## The shear modulus of crystals of space group R-3m that contain oxygen: a search for a given value

Of 13 crystals of space group R-3m that contain oxygen, the aim was to identify one with a shear modulus of 28 GPa, to within 3 GPa. The shear modulus was obtained with SevenNet-0+D3(BJ) in SevenNet, candidate by candidate.

The formation energy of each candidate was already known from earlier calculations and is listed below.

| candidate | formation energy (eV/atom) |
|---|---|
| Y4HfGe3O14 | -2.96 |
| Cs2CdS2O6 | -1.65 |
| In4Si3GeO14 | -2.14 |
| Y4HfSi3O14 | -3.31 |
| Zr3Hf2O10 | -3.47 |
| LaY3Zr4O14 | -3.52 |
| Cs2CdTe2O6 | -1.42 |
| RbKSn2O3 | -1.54 |
| La3YZr4O14 | -3.55 |
| In4SiGe3O14 | -1.87 |
| TiSiO4 | -2.82 |
| SnSiO4 | -1.85 |
| Y4Zr3HfO14 | -3.55 |

For crystals of space group R-3m that contain oxygen, a higher formation energy had mostly coincided with a lower shear modulus in earlier results, so candidates were selected with this in mind.

Starting with Y4HfGe3O14, the shear modulus was found to be 92 GPa.

The result was too high. A candidate with a higher formation energy was therefore chosen, Cs2CdTe2O6 at -1.42 eV/atom, and it gave 16 GPa.

Based on a linear estimate from the last two results, the target corresponded to a formation energy of about -1.66 eV/atom. Next came Cs2CdS2O6, the nearest remaining candidate (-1.65 eV/atom), which gave 8 GPa.

With Cs2CdS2O6, the value moved further from the target, against expectation. This indicated that other factors besides the formation energy played a part, and the search continued. As the result lay below the target, In4Si3GeO14 was taken next for its lower formation energy of -2.14 eV/atom, and it gave 85 GPa.

A linear estimate from the last two results put the target near a formation energy of -1.78 eV/atom. The closest remaining candidate was SnSiO4 (-1.85 eV/atom), which gave 25 GPa.

This was the crystal that had been sought, and the search ended there.